The aim of this part of the work was to locate the share of Se replaced by S for which the density of AlGaIn2Se6 (R3) equals 5.09 g/cm³ within a tolerance of 0.07 g/cm³. The calculations were carried out with PBE in GPAW. Since runs are possible only at 0, 33.3, 50, 83.3 and 100 %, the answer is restricted to these values.

The first calculation, at 0 %, gives 5.53 g/cm³. With the first run at the edge of the range giving too high a value, the search could continue in one direction only, and the run at 33.3 % then gave 5.13 g/cm³. This value lies within the tolerance, so the search was complete after two runs.